**A screen of crystals of three elements for a given minimum direct gap**

The aim is to find, among 11 crystals of three elements, one with a minimum direct gap of 0.8 eV (tolerance 0.2 eV). Candidates are calculated one by one using PBE in GPAW 26.7.0. Structures were taken as relaxed with PBEsol prior to the calculations reported here. The candidates and their previously known mean atomic mass are listed here.

```
candidate  structure  mean atomic mass (u)
LuNbO4          P2_1                  55.3
AlCoO3           R-3                  26.8
Si3CO8           R3m                  18.7
Zr3HfO8        P-4m2                  48.3
Al4Sb3P        P-43m                  63.0
NbBO4       I4_1/amd                  28.0
IrSbTe        Pca2_1                 147.2
HfSiO4        P2_1/c                  45.1
Zn2Ga2O5    P6_3/mmc                  38.9
Li2BrCl         P3m1                  32.3
PbBrF         P4/nmm                 102.0
```

Among crystals of three elements, a higher mean atomic mass has mostly gone with a smaller minimum direct gap in earlier results. The search used this as a guide.

First candidate: Zn2Ga2O5, 1.1 eV. The value is above the target, so HfSiO4 is chosen for its higher mean atomic mass of 45.1 u. Its result is 3.2 eV. The result for HfSiO4 moved away from the target, against the rule of thumb, so mean atomic mass does not decide the matter on its own. The search continues. With the result too high, the next choice is PbBrF, which has a higher mean atomic mass (102.0 u). The calculation gives 2.6 eV. As the result exceeds the target, the next candidate has a higher mean atomic mass. IrSbTe (147.2 u) yields 0.8 eV. IrSbTe meets the target with 0.8 eV, after four runs.